### Finding the biaxial strain in the (001) plane that gives NaLiCl2 (P4/mmm) a chosen band gap

At which biaxial strain in the (001) plane does the band gap of NaLiCl2 (P4/mmm) reach 5.394 eV, within 0.010 eV? We answer this with calculations using PBEsol in Elk. All structures had first been relaxed with PBE. The properties were then calculated with another method. Only the following settings can be used in a run: -4.5, -3, -1.5 and 0 %.

At 0 %, the first run gives 5.243 eV.

The result of the first run, made at the edge of the range of settings, was below the target. This leaves settings on one side only. Of these, -3 % is run next, with the result 5.394 eV.

This is within the tolerance, so the search ends.